Among 11 crystals that contain zinc, the target is a longitudinal speed of sound of 3.51 km/s to within 0.07 km/s. Calculations use Stillinger-Weber in LAMMPS 22 Jul 2025 and treat one candidate at a time. The candidates and their mean nearest-neighbour distances, as obtained in earlier calculations, are as follows.

| candidate | structure | mean nearest-neighbour distance (Å) |
|---|---|---|
| Zn2CdHg5Se4S4 | Amm2 | 2.483 |
| Zn4TeSeS2 | P-4m2 | 2.426 |
| ZnCd7Te4Se2S2 | Pm | 2.604 |
| ZnCd2Te2Se | P3m1 | 2.639 |
| ZnCd4Se4S | Cm | 2.531 |
| Zn3Hg3TeS5 | P3m1 | 2.420 |
| ZnTe | R3m | 2.641 |
| ZnHg3Te4 | Cm | 2.720 |
| ZnCd2HgSe2S2 | Aem2 | 2.483 |
| Zn4HgTe5 | I-4 | 2.657 |
| Zn3TeS2 | P3m1 | 2.401 |

The search draws on a trend seen earlier for crystals that contain zinc: a larger mean nearest-neighbour distance mostly comes with a lower longitudinal speed of sound. Candidate 1, ZnCd4Se4S, yields 4.32 km/s. Since the value is above the target, the next candidate has a larger mean nearest-neighbour distance: ZnTe at 2.641 Å, giving 3.72 km/s. The last two results, on a straight line, place the target near a mean nearest-neighbour distance of 2.679 Å. We take Zn4HgTe5, the closest of the rest at 2.657 Å, and obtain 3.49 km/s. The search therefore ends: this is the crystal sought.